Using r2SCAN in VASP, we search for the biaxial strain in the (001) plane at which the mean nearest-neighbour distance of Ga3Fe (P4_2/mnm) comes to 2.379 Å, allowing a deviation of 0.002 Å. We can run the calculation only at -1.2, 0, +1.2 and +2.4 %.

At 0 %, the starting point, the calculation yields 2.352 Å. The value so far is too low. Since stretching a crystal usually moves its atoms apart, the next run moves to +2.4 %, which gives 2.380 Å. The value falls within the tolerance, which concludes the search. An interpolation between the runs puts the exact value of 2.379 Å near +2.31 %.